The task is to find, among 15 crystals of space group Pm-3m, a crystal with a Debye temperature of 285.8 K, within 10.0 K. Candidates are calculated one after another with PET-MAD-S 1.6 in UPET 0.3.1. The mean nearest-neighbour distance of each candidate is known from earlier calculations and is listed in the following table.

| candidate | mean nearest-neighbour distance (Å) |
|---|---|
| La3PbC | 2.8168 |
| Sc3PbC | 2.4620 |
| Na4Br3F | 2.8700 |
| Ta3MoC4 | 2.2176 |
| Sc3HfN4 | 2.2456 |
| Ca3PCl3 | 2.8431 |
| Sb | 3.0817 |
| Y3PbC | 2.6597 |
| SnPb3Se4 | 3.0753 |
| Lu4As3P | 2.8138 |
| SnPb3F8 | 2.5345 |
| Y3ScP4 | 2.8040 |
| ZrIn3N4 | 2.3274 |
| Th3ScAs4 | 2.9585 |
| Y3ZnN | 2.5812 |

The choice is guided by earlier results for crystals of space group Pm-3m, which show that those with a larger mean nearest-neighbour distance mostly have a lower Debye temperature.

The first candidate is Sc3HfN4, and its Debye temperature comes out as 754.7 K.

Since the value lies above the target, Sb follows, with its larger mean nearest-neighbour distance of 3.0817 Å. It yields 208.6 K.

According to a straight line through the last two points, the target lies at a mean nearest-neighbour distance of about 2.9635 Å. The remaining candidate closest to this is Th3ScAs4 (2.9585 Å), giving 288.7 K.

The result falls within the tolerance, and the search among the crystals stops here after three runs.